Finding the biaxial strain in the (001) plane that gives NbVO5 (Cm) a chosen volume per atom

Sought: the biaxial strain in the (001) plane at which NbVO5 (Cm) has a volume per atom of 13.323 Å³, within 0.030 Å³. Calculations with PBEsol in the unnamed code. Calculations can be run at -1.5, 0, +1.5 and +3 % and at no other settings.

First run at 0 % gives 12.974 Å³.
The result is too low, and stretching a crystal usually gives it more volume. The search therefore continues with +3 %, giving 13.320 Å³.
That matches 13.323 Å³ within tolerance, and the search stops here, after two runs.